The pressure at which the elastic constant C33 of BN (wurtzite) equals 1108 GPa, to within 4 GPa, is found by calculations in Quantum ESPRESSO with PBEsol. The set of settings for which results can be obtained is limited to 0, 2.5, 5, 7.5 and 10 GPa.

The search begins at 0 GPa, where the value is 1047 GPa. The first run lies at a limit of the range, and its result is too low. Only one direction is left. The run at 2.5 GPa gives 1068 GPa.

From the last two runs, a straight line puts the target near 7.3 GPa. Taking the closest setting, 7.5 GPa, gives 1107 GPa. The result lies within the tolerance, and the search stops here, after three runs.